For ScMn2CuS4 (P4/mmm), the pressure giving a mean nearest-neighbour distance of 2.321 Å within 0.002 Å is located by calculations with PBE in VASP 6.6.1. Runs can be performed at 0, 2, 4 and 8 GPa, and at no other setting.

A first calculation at 2 GPa gives 2.333 Å. It is known that pressure usually brings the atoms closer together. As the value was too high, the search moved to 4 GPa, and the result was 2.320 Å. This is within the tolerance, and the search was stopped after two runs.